This search covers 10 crystals of space group R-3m that contain oxygen and looks for a transverse speed of sound of 2.592 km/s within 0.090 km/s, using PBEsol as implemented in VASP for one candidate after another. The candidates and their known mean atomic mass are listed in the table below.

```
candidate,mean atomic mass (u)
Cs2Ge2O3,65.6
CuRhO2,49.6
Mg3ZnGe2O8,29.4
Rb2MgC2O6,28.7
Y4HfTi3O14,41.0
InAuO2,85.9
YOF,41.3
BaMgC2O6,28.2
Zn3CdO4,46.6
KYO2,40.0
```

For crystals of space group R-3m that contain oxygen, earlier results show a transverse speed of sound that is mostly lower where the mean atomic mass is higher. We let this guide which candidate to try.

For KYO2, the first candidate, the transverse speed of sound is 3.579 km/s.

To bring the value down we choose a higher mean atomic mass: Cs2Ge2O3 has 65.6 u and gives 2.122 km/s.

The result is below the target. We move to a lower mean atomic mass and pick CuRhO2 (49.6 u), which gives 2.537 km/s.

This is within the tolerance, so the search ends with this crystal after three runs.